# Selecting among films that contain arsenic by ionisation energy

The aim is to find which of 12 films that contain arsenic has an ionisation energy of 5.40 eV, to within 0.05 eV. The ionisation energy is calculated with r2SCAN in VASP, one candidate at a time.

For each candidate, the mean nearest-neighbour distance is already known from previous calculations and is tabulated below.

```
candidate         crystal structure    film  mean nearest-neighbour distance (Å)
B3AsP2(11-20)                  P3m1   8.1 Å                               1.9425
Sr3As4(010)                    Fdd2   8.9 Å                               2.7684
CdSn2As2(11-20)                R-3m   6.1 Å                               2.6884
In5As4P(100)                  I-4m2   6.4 Å                               2.6080
Al5SbAs2P2(010)                Imm2   6.0 Å                               2.4167
GaAs(110)               zinc blende   8.0 Å                               2.4339
CdGeAs2(110)                  I-42d   4.3 Å                               2.4143
AlGa2As3(010)                  Imm2  12.1 Å                               2.4353
LuZnCuAs2(11-20)               P3m1   4.0 Å                               2.4794
KSn2AsBr2(11-20)              P-6m2   4.2 Å                               2.8722
AlGaInAs3(11-20)               P3m1   4.2 Å                               2.4298
GaIn2SbAs2(010)                  Cm   8.6 Å                               2.5484
```

Among films that contain arsenic, a larger mean nearest-neighbour distance has mostly gone with a lower ionisation energy in earlier results, and the choice of candidates is guided by this. The first candidate is CdGeAs2(110), with an ionisation energy of 5.54 eV. Since the result exceeds the target, LuZnCuAs2(11-20) is chosen next for its larger mean nearest-neighbour distance of 2.4794 Å. Its value is 4.69 eV. A straight line through the last two results puts the target at a mean nearest-neighbour distance of about 2.4250 Å. Of the candidates left, AlGaInAs3(11-20) comes closest (2.4298 Å), and it gives 5.61 eV. This is too high, so the next candidate has a larger mean nearest-neighbour distance: AlGa2As3(010), with 2.4353 Å. It gives 5.37 eV. The search therefore ends here, after four runs, with this crystal as the answer.